## Matching a target Fermi velocity within a set of crystals that contain manganese

Among 11 crystals that contain manganese, one with a Fermi velocity within 0.100 ×10⁵ m/s of 5.928 ×10⁵ m/s is sought. Calculations are performed with PBE in VASP for a single candidate at a time. The geometries were taken from an earlier relaxation with LDA. Known values of the mean atomic mass are listed for each candidate in the table below.

```
candidate	structure	mean atomic mass (u)
MnFe3	Cmmm	55.62
MnFeCo	P3m1	56.57
MnFe3	P4/mmm	55.62
Mn2CoRu	Pmmm	67.47
MnS	rock salt	43.50
MnZnTe2	R3m	93.88
MnFe3	P-6m2	55.62
Mn2CoPd	Pmmm	68.81
Mn2FeCo	Pmmm	56.16
MnCo2Si	Heusler	50.22
Mn2SeO	I-4m2	51.21
```

Earlier results for crystals that contain manganese show that those with a higher mean atomic mass mostly have a lower Fermi velocity. This guides the choice of candidates.

The search begins with Mn2CoPd, which gives 2.547 ×10⁵ m/s.

Since the result is too low, the search moves to a lower mean atomic mass. The candidate MnS, whose mean atomic mass is 43.50 u, gives 5.894 ×10⁵ m/s.

This result matches the target within the tolerance, so the crystal is the one being looked for. The search required two runs.